For PbTe (rock salt), find the pressure that gives a volume per atom of 31.317 Å³, within 0.060 Å³. Method LDA, program GPAW 26.7.0. The settings are limited to 0, 0.5, 1, 1.5 and 2 GPa.

The first setting, 1 GPa, gives 31.607 Å³. The value is too high. Since pressure lowers the volume per atom, the next setting is 1.5 GPa, which gives 31.326 Å³. The target of 31.317 Å³ is met within tolerance, so the search stops here.